Here, 10 crystals of space group C2/c are candidates. One of them should have a minimum direct gap of 3.85 eV, within 0.10 eV. The candidates are calculated one by one with PBEsol, using VASP 6.6.1. Before these calculations, the structures had been relaxed with PBE.

The mean atomic mass of each candidate is available beforehand. It is shown here.

\begin{tabular}{lr}
\hline
candidate & mean atomic mass (u) \\
\hline
Zn3As2O8 & 36.5 \\
NaLiC2 & 13.5 \\
Zn3Sb2O8 & 43.7 \\
Zn3P2O8 & 29.7 \\
Si2SnO6 & 30.1 \\
Li2ZrO3 & 25.5 \\
Si2Ge & 42.9 \\
NaBiO2 & 66.0 \\
ScTaO4 & 48.3 \\
GaAuS3 & 72.6 \\
\hline
\end{tabular}

The choice is guided by earlier results for crystals of space group C2/c. In these, a higher mean atomic mass mostly went with a smaller minimum direct gap.

1. First, Zn3As2O8 is calculated. The result is 2.21 eV.
2. The value is too low. The next candidate, Li2ZrO3, has a lower mean atomic mass (25.5 u). For it, 3.85 eV is obtained.

With this crystal, the search is complete after two runs.